We sought the volume per atom at which NaH (CsCl type) had a pressure of −1.6 GPa, within 0.2 GPa, and answered the question with LDA in VASP 6.6.1. No settings other than 11.151, 11.863, 12.608 and 12.903 Å³ could be used for the runs.

Starting at 11.863 Å³, the calculation gave −0.1 GPa.

So far the result had been too high. It is known that a smaller volume means a higher pressure. The search therefore moved to 12.608 Å³, and this gave −1.6 GPa.

The result was therefore close enough to the target of −1.6 GPa, and no further runs were made.